We look among 12 point defects in crystals that contain nitrogen for one with a substitution energy of 5.53 eV, within 0.30 eV. The substitution energy is calculated with SevenNet-l3i5 in SevenNet, one candidate after another. As a starting point, earlier calculations supply the change in volume per atom of each candidate, summarised below.

```
candidate   crystal structure                                                               defect  change in volume (%)
NaCNO                     R3m                                            P-doped, cell of 32 atoms                 4.054
HfTi4N5                  R-3m                                            O-doped, cell of 40 atoms                 0.296
Zr3SiGe2N8               Imm2                                           In-doped, cell of 28 atoms                 0.756
Si5GeN8                    Pm                                            O-doped, cell of 28 atoms                 0.075
MgSiN2                   R-3m                                           Zn-doped, cell of 28 atoms                 0.418
Y3Sc2Al2N7                R3m                                            O-doped, cell of 42 atoms                 0.732
Y2Sc2InN5                 R3m                                           Pb-doped, cell of 40 atoms                 1.127
Hf3N4                   I-43d                                           Ge-doped, cell of 28 atoms                 5.789
BaHfN2                 P4/nmm                                           Ti-doped, cell of 32 atoms                −1.248
Zr3Hf2NbN6               P2/m                                            S-doped, cell of 24 atoms                 3.444
Sc3InN4                  Fmmm                                            S-doped, cell of 32 atoms                 3.311
ZnGeN2                    R3m  O-doped, −0.8% biaxial strain in the (0001) plane, cell of 28 atoms                 0.539
```

Earlier results for point defects in crystals that contain nitrogen show that those with a larger change in volume per atom mostly have a higher substitution energy. We use this to guide the choice among the candidates.

For P-doped NaCNO, the first candidate, the calculation yields 2.21 eV. To raise the value, the next candidate is Ge-doped Hf3N4, with a larger change in volume per atom, namely 5.789 %. Its result is 5.38 eV. This is close enough to the target of 5.53 eV, so this is the crystal we set out to find.